We look for the strain along [0001] under uniaxial stress at which ScAlO3 (R32) has a uniaxial stress of -4.071 GPa, within 0.700 GPa, using PET-OMAD-S+D3(BJ) in UPET. Only the settings -2, -1, +1 and +2 % are available for runs.

At +1 %, the first result is 2.555 GPa. Our value is too high. It is known that more stretching needs more tensile stress. Following that, we try -2 % and obtain -5.375 GPa. The runs at -2 % and +1 % bracket the target. A run at -1 %, between the two, gives -2.019 GPa. The target of -4.071 GPa lies between the results for -2 % and -1 %, which are neighbours among the available settings. Neither is within the tolerance, so the search ends without a match. -2 % comes closest, at -5.375 GPa, and linear interpolation puts the target near -1.6 %.